The lattice parameter c of Cs6InAs3 (P2_1/m) as a function of share of Cs replaced by K

For Cs6InAs3 (P2_1/m), which share of Cs replaced by K brings the lattice parameter c to 12.351 Å, give or take 0.040 Å? We find out by running PBE in the unnamed plane-wave code. Keep in mind that the runs are limited to 0, 25, 75 and 100 %.

We start at 100 % and get 11.671 Å. We started at the edge of the range and landed too low. From here the search can only go one way, so we try 75 %. This gives 11.751 Å. Closer, but short of the target, so the next run is at 0 %, a bit further. Result: 12.473 Å. The runs at 0 % and 75 % fall on either side of the target. A run at 25 %, in between, gives 12.365 Å. That meets the target, so we stop after four runs.

The following table gathers the runs discussed above and keeps the order in which they were run.

| share replaced (%) | c (Å) |
|---|---|
| 100 | 11.671 |
| 75 | 11.751 |
| 0 | 12.473 |
| 25 | 12.365 |